The strain along [1-100] under uniaxial stress at which the uniaxial stress of MgZnO2 (R-3m) reaches -3.97 GPa, within 0.40 GPa, is sought here by calculations with PET-OMAD-S in UPET. The settings considered here are restricted to -1.6, -0.8, +0.8 and +1.6 %.

At +1.6 %, a value of 3.71 GPa is obtained. It is known that more stretching needs more tensile stress. With the current value too high, the calculation was therefore repeated at -0.8 %, which yielded -2.00 GPa. A linear estimate from the last two runs places the target near -1.63 %. The closest setting available is -1.6 %, and it yields -4.15 GPa. With this value, the target of -3.97 GPa is met within the tolerance, so the search was ended after three runs.